### Selecting from crystals of space group I-4m2 by formation energy

This search asks which of 12 crystals of space group I-4m2 reaches a formation energy of -2.98 eV/atom, within 0.09 eV/atom. The formation energy is computed for a single candidate at each step, with HSE06 in the unnamed code. Earlier calculations give the volume per atom of each candidate, listed below.

| candidate | volume per atom (Å³) |
|---|---|
| BaMgSi3 | 22.27 |
| Zn3Hg2SeS4 | 22.80 |
| BaMgIn3 | 29.60 |
| SrCuPdGe2 | 19.36 |
| BaMgGa3 | 23.90 |
| BaMgAl3 | 25.05 |
| Hf4CN2 | 13.56 |
| In2AuBiSe2 | 31.03 |
| Ga5In3Sb8 | 31.10 |
| Cd5S4O | 23.26 |
| Zr2SiGeO8 | 11.30 |
| LuScAs2O8 | 12.11 |

Earlier results for crystals of space group I-4m2 show that those with a larger volume per atom mostly have a higher formation energy. We use this to guide the choice.

First up is BaMgSi3. Its formation energy is -0.14 eV/atom. Since the result is above the target, we pick a crystal with a smaller volume per atom, namely Zr2SiGeO8 (11.30 Å³). It gives -2.96 eV/atom. That matches the target of -2.98 eV/atom, so this is the crystal we were looking for, found after two runs.